The question is which of 11 crystals that contain silicon has a density of 4.16 g/cm³, within 0.10 g/cm³. The density is calculated with LDA in CP2K, one candidate at a time. The table gives the known mean atomic mass of each candidate.

```
candidate   structure  mean atomic mass (u)
MgSi2GeP4         I-4                  34.6
Si3Sn4C9         P3m1                  41.7
SiS2         P4_2/nmc                  30.7
YAlSi            Cmcm                  48.0
SiC              Iba2                  20.0
SiSnSbN          P3m1                  70.6
Si8Sn5C           R3m                  59.3
Si2Ge3Sn2C       Cmm2                  65.4
Si5GeSn2        P-42m                  56.3
Ni4Hg3Si3          Pm                  92.1
TiSi2            Cmcm                  34.7
```

Among crystals that contain silicon, a higher mean atomic mass has mostly come with a higher density in earlier results, which guides the selection. The first candidate is SiC, with a density of 3.43 g/cm³. The result is too low, which points to a higher mean atomic mass. The next candidate is therefore MgSi2GeP4, with a mean atomic mass of 34.6 u, and it gives 2.92 g/cm³. The rule of thumb fails for MgSi2GeP4, whose result moved away from the target, so more than the mean atomic mass is at work. The search goes on. Since the result is too low, YAlSi is taken next, with its higher mean atomic mass of 48.0 u. It gives 4.28 g/cm³. A straight line through the two latest results suggests a mean atomic mass near 46.8 u. The remaining crystal closest to it is Si3Sn4C9 (41.7 u), with a result of 5.55 g/cm³. Contrary to the rule of thumb, Si3Sn4C9 lies further from the target, which shows that the mean atomic mass does not decide alone. The search continues. Since the result is too high, TiSi2 is taken next, with its lower mean atomic mass of 34.7 u. It gives 4.22 g/cm³. This crystal matches the target, and the search ends here.